## Target formation energy for CN (Pnnm): scan of share of C replaced by Si

Sought: the share of C replaced by Si at which CN (Pnnm) has a formation energy of 0.16 eV/atom, within 0.07 eV/atom. Calculations with RPA@r2SCAN in VASP. Geometries come from a relaxation with HSE06. Only the settings 0, 25, 50, 75 and 100 % are available for runs.

First run at 50 % gives 0.02 eV/atom. The result is too low, but a single run does not give the direction. At 75 %: -0.39 eV/atom. Going the other way, to 25 %, gives 0.35 eV/atom. No setting meets the target of 0.16 eV/atom. The neighbouring settings 25 % and 50 % bracket it, but neither is within tolerance. Closest is 50 % with 0.02 eV/atom. A linear interpolation reaches the target at about 39 %.